To find the crystal among 8 crystals of space group Cmm2 whose net spin moment per atom is 1.75 μB, within 0.06 μB, the candidates were calculated one by one with VASP at the PBE level. The density of states near the Fermi level of each candidate is already known from earlier calculations and is listed in the table below.

```
candidate  DOS within 0.2 eV of the Fermi level (states/eV per atom)
Ni3Pd5                                                           1.6
Ni3Rh5                                                           1.7
MnFe4Co3                                                         1.0
MnFeCo2                                                          1.3
Ni3Pt5                                                           1.6
MnCo7                                                            1.2
Co7Cu                                                            1.0
FeCo7                                                            0.9
```

Previous results for crystals of space group Cmm2 reveal a tendency for a higher density of states near the Fermi level to accompany a smaller net spin moment per atom, and the candidates were chosen with this in mind.

1. Starting with MnFe4Co3, the net spin moment per atom comes out as 2.10 μB.
2. Since the result is too high, I chose a crystal with a higher density of states near the Fermi level next, namely MnCo7 (1.2 states/eV per atom), and it gives 1.71 μB.

This meets the target of 1.75 μB within the tolerance, so the search ends with this crystal after two runs.